# Finding the strain along [100] under uniaxial stress at which CuInS2 (P-4m2) reaches a target transverse strain

In this protocol the strain along [100] under uniaxial stress is varied until the transverse strain of CuInS2 (P-4m2), calculated with PBEsol in VASP, matches 0.655 % within 0.070 %. Within the present set of calculations, the setting can take only the values -2, -1, +1 and +2 %, and values in between are not accessible.

At +1 %, the starting point of the search, the result is -0.329 %.

As the current result is too low and a crystal that is stretched in one direction usually shrinks across it, the search continues on the side this indicates, with -2 %. That run gives 0.664 %.

The target of 0.655 % is thus met within the tolerance, which concludes the search.